Among crystals of two elements, a crystal with the right cohesive energy

One of 13 crystals of two elements is wanted with a cohesive energy of 5.3 eV/atom, within 0.1 eV/atom. Candidates are calculated one at a time with AFQMC, using the unnamed code with VASP 6.6.1. The geometry of each crystal came from an earlier relaxation with HSE06, a method other than the one used for the values here. Each candidate comes with a known mean atomic mass, collected in the table below.

\begin{tabular}{lrr}
\hline
candidate & structure & mean atomic mass (u) \\
\hline
BP & wurtzite & 20.9 \\
CdS & zinc blende & 72.2 \\
MgS & zinc blende & 28.2 \\
CdSe & zinc blende & 95.7 \\
PbS & rock salt & 119.6 \\
ZnS & wurtzite & 48.7 \\
MgS & wurtzite & 28.2 \\
SrO & NiAs type & 51.8 \\
BAs & wurtzite & 42.9 \\
InCl & Cmcm & 75.1 \\
GaSb & zinc blende & 95.7 \\
SrO2 & I4/mmm & 39.9 \\
MgSe & zinc blende & 51.6 \\
\hline
\end{tabular}

In earlier calculations on crystals of two elements, a higher mean atomic mass has mostly been accompanied by a lower cohesive energy, which gives the search a sensible direction. For GaSb, the first crystal tried, the result is 3.1 eV/atom. Being too low, the result points towards a lower mean atomic mass, so BP is tried next. Its mean atomic mass is 20.9 u, and it yields 5.3 eV/atom. That is within the tolerance, so this crystal is the one the search was looking for, found after two runs.